For KMg4As2P (P4/mmm), the band gap should come to 0.75 eV, within 0.02 eV. Calculations with PBEsol in Quantum ESPRESSO 7.5 determine the pressure needed. Calculations are available only at the following settings: 0, 1, 2, 3 and 4 GPa.

A first calculation at 0 GPa yields 1.04 eV. Starting at an extreme setting gave a value above the target. The remaining candidates therefore all lie on one side, and 1 GPa is tried next. The result is 0.95 eV.

A straight line through the last two runs reaches the target at about 3.2 GPa. The nearest available setting is 3 GPa, which gives 0.76 eV. The search is complete, since the result now meets the target of 0.75 eV within the tolerance. It used three runs.